Setting the lattice parameter a of BN (zinc blende) by varying the share of B replaced by Al

We ask at which share of B replaced by Al the lattice parameter a of BN (zinc blende) reaches 4.3590 Å, within 0.0400 Å. We answer this with LDA calculations in Quantum ESPRESSO. Calculations are available only at 0, 25, 75 and 100 %.

The initial setting is 75 %. It yields 4.1680 Å. The first value is too low. To learn which way to move, we run at 25 %. This gives 3.7955 Å.

The step moved the value away from the target. A run at 100 %, on the opposite side, returns 4.3484 Å. The target, 4.3590 Å, is thus met within the tolerance. In total the search took three runs.